Screening films with (10-10) faces by electron affinity

Which of 13 films with (10-10) faces has an electron affinity of 0.8 eV, within 0.1 eV? We answer this by calculating the electron affinity with HSEsol in VASP, one candidate after the other. The geometries used here come from an earlier relaxation with PBEsol.

Earlier calculations give the band gap of each candidate, listed in the table below.

| candidate | crystal structure | film | band gap (eV) |
|---|---|---|---|
| SnC(10-10) | P6_3mc | 12.3 Å, H-capped | 2.48 |
| Si(10-10) | P6_3/mmc | 10.0 Å, H-capped | 1.44 |
| ZnO(10-10) | wurtzite | 11.2 Å | 2.42 |
| GaSb(10-10) | wurtzite | 14.9 Å | 0.94 |
| InN(10-10) | wurtzite | 12.3 Å | 0.88 |
| ScAl2Ga3N6(10-10) | P31m | 14.5 Å | 3.58 |
| C(10-10) | P6_3/mmc | 6.5 Å, H-capped | 3.11 |
| ZnSe(10-10) | wurtzite | 6.9 Å | 2.88 |
| In3BiSb2(10-10) | – | 12 Å, Bi at the surface | 0.92 |
| In3Sb2P(10-10) | – | 12 Å, P at the surface | 0.95 |
| In3Sb2As(10-10) | – | 12 Å, As at the surface | 1.07 |
| Pb3Te2Se(10-10) | P-3m1 | 15.5 Å | 0.91 |
| Al6SeC3S2(10-10) | P31m | 15.5 Å | 2.25 |

To choose the next candidate, the workflow relies on earlier results for films with (10-10) faces: in these, a larger band gap mostly comes with a smaller electron affinity. Our first calculation, for GaSb(10-10), gives an electron affinity of 3.9 eV. The target lies below this result, so the search continues with C(10-10), which has a larger band gap of 3.11 eV. It yields 0.8 eV. Its result is within the tolerance, so the search stops here with this crystal as the answer.